Calculations with PW91 in SIESTA are used to find which of 12 crystals that contain germanium has an elastic constant C12 of 92 GPa, within 3 GPa. They are made for one candidate at a time.

The table below lists the mean nearest-neighbour distance of each candidate, as known from earlier calculations.

| candidate | mean nearest-neighbour distance (Å) |
|---|---|
| MgGeN2 (R3m) | 1.910 |
| TaGe (zinc blende) | 2.533 |
| ZnGeN2 (R3m) | 1.906 |
| Ge2PbC (P-6m2) | 2.225 |
| Ca3GeN (Pm-3m) | 2.608 |
| SiGe (zinc blende) | 2.444 |
| LuIn2Ge (P4/mmm) | 3.066 |
| Ca3GeP (Pm-3m) | 2.912 |
| Si3Ge5 (P-43m) | 2.451 |
| GeSn (zinc blende) | 2.706 |
| Ca3GeAs (Pm-3m) | 2.970 |
| Ge2SnC (P-6m2) | 2.203 |

Among crystals that contain germanium, a larger mean nearest-neighbour distance has mostly gone together with a lower elastic constant C12 in earlier results, and the search makes use of this.

We begin with LuIn2Ge and obtain 46 GPa. The value falls short, so we pick TaGe, whose mean nearest-neighbour distance is smaller at 2.533 Å. It yields 91 GPa. Its result lies within the tolerance of the target, so this is the crystal sought, found after two runs.